At which share of Ge replaced by Sn does the lattice parameter a of Si4Ge5C3 (Cm) reach 13.704 Å, to within 0.060 Å? We answer this with PBE calculations in SIESTA. Runs are possible only at the following settings: 0, 20, 60, 80 and 100 %.

Our first run is at 80 %. It yields 14.310 Å. The result lies too high. A single run shows no direction, so we add one at 20 %, giving 13.732 Å. This is within the tolerance, so the search ends here.